# Setting the pressure to get the target effective electron mass for Si3SnO8 (Fmm2)

The question was what pressure brings the effective electron mass of Si3SnO8 (Fmm2) to 0.848 mₑ, give or take 0.005 mₑ. I searched for the answer with PBE in VASP. Any run I do has to be at one of 0, 1, 2, 3 and 4 GPa, as no other settings are possible.

The first calculation was at 0 GPa. It came out at 0.831 mₑ. The value from my first run was too low, and that run had used the last setting available in that direction. That left one side only, so I tried 2 GPa and got 0.877 mₑ.

The last two runs, joined by a straight line, point to about 0.7 GPa. I went with 1 GPa, the closest I could do, which gave 0.848 mₑ. Close enough to the target, so I stopped here.